For SrF2 (fluorite), the biaxial strain in the (110) plane giving a minimum direct gap of 6.945 eV, to within 0.010 eV, was sought through a series of calculations with PBEsol in VASP. The runs were restricted to the following settings: -2, -1, 0, +1 and +2 %.

A first calculation at +1 % yielded 6.865 eV. The result fell short of the target, but one run alone did not indicate the direction. A second run at 0 % gave 6.947 eV. This lay within the tolerance, and no further settings were tried.